### Search over thickness of a film with (001) faces for a target minimum direct gap in BaSe (rock salt)

Using Quantum ESPRESSO with PBE+D3, we look for the thickness of a film with (001) faces at which the minimum direct gap of BaSe (rock salt) comes to 2.17 eV, to within 0.01 eV. Before the calculations, each structure was relaxed with r2SCAN. Runs are possible only at 6.7, 10, 13.3 and 16.7 Å.

A first calculation at 13.3 Å returns 1.97 eV.

With the value below target and no direction yet known, a run at 16.7 Å follows and yields 1.94 eV.

Moving away from the target calls for a reversal: 6.7 Å yields 2.17 eV.

The target of 2.17 eV is met within the tolerance, and the search is complete after three runs.